### Screening crystals of three elements by Debye temperature

Which of 15 crystals of three elements comes to a Debye temperature of 360.24 K, within 10.00 K, is found by calculating the candidates one after another with PBEsol in the unnamed code. Earlier calculations already provide the mean nearest-neighbour distance of each candidate, as listed below.

| candidate | mean nearest-neighbour distance (Å) |
|---|---|
| Hf2GaC (P6_3/mmc) | 2.4173 |
| Hf3C2N (P-3m1) | 2.2698 |
| In3Sb2P (Imm2) | 2.6428 |
| TaAg3Pt (Cm) | 2.7274 |
| ZrCu2Si2 (I4/mmm) | 2.4143 |
| Zn2NiCu (Pmmm) | 2.5182 |
| Si7Ge4C (Cm) | 2.2283 |
| Ta2BP (R-3m) | 2.3383 |
| TaSbO5 (Pm) | 1.9197 |
| Ti2GaN (R3m) | 2.2348 |
| Al2W3Mo3 (R32) | 2.5392 |
| In3As2P (Pmm2) | 2.5871 |
| CoNiCu (P3m1) | 2.4355 |
| NaCdP (P6_3mc) | 2.6322 |
| SrMgO2 (P4/mmm) | 2.3891 |

The choice of candidates is guided by what earlier results show for crystals of three elements: a larger mean nearest-neighbour distance usually comes with a lower Debye temperature.

The first candidate is Hf3C2N, whose Debye temperature comes out at 558.79 K.

Too high, so we move to a larger mean nearest-neighbour distance. The choice is In3As2P, whose mean nearest-neighbour distance is 2.5871 Å, and its result is 251.47 K.

Following a straight line through the latest pair of results gives a mean nearest-neighbour distance of about 2.4748 Å. At 2.4355 Å, CoNiCu is the closest candidate left, and it gives 475.41 K.

A straight line through the last two results puts the target at a mean nearest-neighbour distance of about 2.5135 Å. Of the candidates left, Zn2NiCu comes nearest (2.5182 Å), and it gives 356.70 K.

This is close enough to the target of 360.24 K, so this crystal is the one the search was looking for, found after four runs.